### Selecting from crystals that contain indium by minimum direct gap

Among 8 crystals that contain indium, the search is for one with a minimum direct gap of 0.888 eV within 0.100 eV, using TASK calculations in GPAW, one candidate at a time. Before these calculations, all structures were relaxed with r2SCAN. The following table gives the mean atomic mass of each candidate, which is already known.

| candidate | structure | mean atomic mass (u) |
|---|---|---|
| InF3 | ReO3 type | 43.0 |
| In4SbP3 | P-43m | 84.2 |
| In4BiP3 | P-43m | 95.1 |
| InSb | zinc blende | 118.3 |
| In4AsP3 | P-43m | 78.4 |
| Ga3In2As5 | Imm2 | 81.3 |
| AlInAs2 | I-42d | 72.9 |
| In2S3 | I4_1md | 65.2 |

In earlier results for crystals that contain indium, the minimum direct gap is mostly smaller where the mean atomic mass is higher. This is used to choose the next candidate. For InSb, the first candidate, the minimum direct gap comes out as 0.362 eV. Since the result is below the target, the next candidate has a lower mean atomic mass. The choice is In4SbP3 (84.2 u), which gives 0.944 eV. The target of 0.888 eV is met by In4SbP3, at 0.944 eV, after two runs.